The question here is at which pressure the mean nearest-neighbour distance of Te (Pm-3m) reaches 3.1102 Å, within 0.0030 Å. We'll answer it with LDA calculations in Quantum ESPRESSO 7.5. We can only run it at 0, 1, 2 and 4 GPa, so those are the settings to pick from.

Our first run is at 0 GPa, and it comes out at 3.1317 Å.
So far the result is too high. The physics helps here: pressure usually brings the atoms closer together. Following that, we pick 2 GPa, which comes out at 3.1008 Å.
If you draw a straight line through the last two points, it reaches the target near 1.4 GPa. So we go to 1 GPa, the closest available, and get 3.1157 Å.
At this point there's nothing left to try: 1 GPa and 2 GPa are neighbours, 3.1102 Å lies between their results, and both are outside the tolerance. The nearer one is 1 GPa, giving 3.1157 Å. A linear estimate places the target at about 1.4 GPa.